Calculations with PBEsol in VASP are made for one candidate at a time, to find which of 9 films that contain phosphorus has an electron affinity of 4.381 eV within 0.040 eV.

Values of the band gap, obtained in earlier calculations, are given for each candidate in the following table.

```
candidate	crystal structure	film	band gap (eV)
ZnP2(001)	P4_12_12	4.6 Å	1.5
Ga2In2BiP3(010)	Cm	4.1 Å	1.4
Ga2InAsP2(010)	Imm2	12.0 Å	0.6
Ga5P4N(100)	Imm2	3.7 Å	2.0
Al2InBP4(11-20)	P3m1	5.6 Å	0.2
Ga3As2P(10-10)	P6_3mc	6.8 Å	1.1
Ga2InAs2P(100)	I-4m2	8.1 Å	0.8
GaIn4As3P2(11-20)	R3m	6.3 Å	0.4
AlIn2SbP2(010)	Imm2	10.6 Å	0.3
```

The choice is guided by earlier results for films that contain phosphorus, in which those with a larger band gap mostly have a smaller electron affinity.

Al2InBP4(11-20) is calculated first and yields 4.807 eV. The value lies above the target. The next candidate, Ga2InAs2P(100), has a larger band gap (0.8 eV) and yields 4.081 eV. With a straight line through the last two results, the target is placed at a band gap of about 0.6 eV. Of the candidates left, Ga2InAsP2(010) is nearest, at 0.6 eV, and the result is 4.459 eV. The search was stopped after three runs. A band gap between 0.6 eV and 0.8 eV is indicated for the wanted crystal, but none of the remaining candidates lies in that interval. The nearest value, 4.459 eV, was found for Ga2InAsP2(010).